The target is a density of 2.56 g/cm³ for Al3P2N (P3m1). A deviation of up to 0.01 g/cm³ is acceptable. We change the biaxial strain in the (11-20) plane and calculate with r2SCAN in GPAW. Keep in mind that only a few settings are available. They are -1.6, -0.8, 0, +0.8 and +1.6 %.

Let us start with +0.8 %. The result is 2.54 g/cm³. The current value is too low. Here the physics helps, since stretching a crystal usually lowers its density. The next setting is therefore 0 %. It gives 2.56 g/cm³. This value lies within the tolerance. The search ends after two runs.